I wanted to find the biaxial strain in the (0001) plane at which the Fermi velocity of NbWMo (P3m1) reaches 7.934 ×10⁵ m/s, within 0.009 ×10⁵ m/s, using SCAN calculations in VASP. My runs are restricted to a fixed set of settings, namely -3, -2, -1 and 0 %.

At −3 %, the first result was 7.731 ×10⁵ m/s. Because the first result was too low at the extreme setting, only one side of the range is left to search. I took −2 % next and obtained 7.766 ×10⁵ m/s.

That moved toward the target but fell short. Going further, to −1 %, gave 7.910 ×10⁵ m/s. I continued in the same direction to 0 %, since the previous step had not gone far enough. It gave 7.932 ×10⁵ m/s. The result lies within the tolerance of the target, so no further runs are needed.